**Setting the strain along [100] under uniaxial stress to reach a wanted mean nearest-neighbour distance for Nd2CuO4 (I4/mmm)**

We want the strain along [100] under uniaxial stress that brings the mean nearest-neighbour distance of Nd2CuO4 (I4/mmm) to 2.1410 Å, with a tolerance of 0.0005 Å. To find it, we run calculations with PBEsol in VASP at several settings. Keep in mind that results can be obtained for 0, +1.5, +3 and +4.5 % only, so those are the settings we can check.

As a starting point we take 0 %, which gives 2.1477 Å.

We began at one end of the range and got a value above the target. The search can only continue in one direction now. Trying +1.5 % gives 2.1443 Å.

A linear estimate from the last two runs puts the target at roughly +3.0 %. The nearest setting we can use is +3 %, which gives 2.1411 Å.

That is within the tolerance of the target, so no further runs are needed.